The question is which of 8 crystals of space group P-6m2 that contain sulfur has a bulk modulus of 41 GPa, within 1 GPa. It is answered by calculating the bulk modulus of the candidates one by one, with rev-vdW-DF2 in CP2K 2026.2. The formation energy of each candidate is known from earlier calculations and is listed in the following table.

| candidate | formation energy (eV/atom) |
|---|---|
| TaMoSe2S2 | −0.9819 |
| Al2SeS | −0.9090 |
| WSeS | −0.7627 |
| TaNbS4 | −1.2967 |
| ReSeS | −0.2498 |
| TaMoS4 | −1.1862 |
| HfMoS4 | −1.2698 |
| WMoTe2S2 | −0.5055 |

For crystals of space group P-6m2 that contain sulfur, the formation energy and the bulk modulus have mostly moved in opposite directions in earlier results: a higher formation energy went with a lower bulk modulus. The next candidate is chosen on this basis. The first candidate is TaNbS4, for which a bulk modulus of 59 GPa is obtained. The value is too high. The next candidate is therefore WMoTe2S2, whose formation energy of −0.5055 eV/atom is higher, and 51 GPa is found for it. This result is too high, so a crystal with a higher formation energy is chosen next: ReSeS, whose formation energy is −0.2498 eV/atom. It gives 42 GPa. This crystal is therefore the one that was looked for, and the search is complete.